Calculations with PBE+D3(BJ) in VASP are used to find the pressure at which HfSnSe4 (P-3m1) attains a volume per atom of 25.0 Å³, to within 0.1 Å³. Calculations are available only at the settings 0, 1.5, 3 and 6 GPa.

The opening run is made at 1.5 GPa and gives 24.0 Å³. The value obtained so far is too low. Since pressure lowers the volume per atom, the next run uses 0 GPa, which gives 25.0 Å³. This meets the target: at 0 GPa, the value is 25.0 Å³. The search took two runs.